Search over strain along [010] under uniaxial stress for a target volume per atom of NiAuSn8 (C222)

For NiAuSn8 (C222), I searched for the strain along [010] under uniaxial stress that brings the volume per atom to 23.24 Å³ ± 0.01 Å³. All runs used PBEsol in VASP 6.6.1. Only the settings -2.25, -1.5, -0.75 and 0 % are open to me for calculations.

I started at 0 % and obtained 23.51 Å³. So far the result is too high. It is known that stretching a crystal usually gives it more volume. On that basis I continued with -0.75 %, which gave 23.41 Å³. The linear estimate from the two latest runs is -2.02 %. Taking the nearest setting, -2.25 %, I obtained 23.24 Å³. The result lies within the tolerance of the target, so no further runs are needed.